We want the share of P replaced by Sb at which LaP (rock salt) has a mean nearest-neighbour distance of 3.183 Å, give or take 0.010 Å, and find it with PET-OMAD-S in UPET. The set of possible runs is fixed: 0, 25, 50, 75 and 100 %.

At 100 %, the first value obtained is 3.244 Å. With the first run at the end of the available range and its result too high, the search can only move one way. Next is 75 %, which gives 3.185 Å. The result lies within the tolerance, which ends the search after two runs.